### Finding the biaxial strain in the (100) plane that gives As2O5 (Fdd2) the desired density

Calculations with PBEsol in VASP 6.6.1 were used to determine at which biaxial strain in the (100) plane the density of As2O5 (Fdd2) comes to 3.42 g/cm³, within 0.01 g/cm³. Runs are available at -2.4, -1.2, 0, +1.2 and +2.4 % and at no other settings, which means the setting in question can only be one of these.

At 0 %, the first value obtained is 3.52 g/cm³. It is known that stretching a crystal usually lowers its density. With the current value too high, this pointed the search toward +2.4 %, and the run there gave 3.42 g/cm³. The result is within the tolerance of the target, which concludes the search.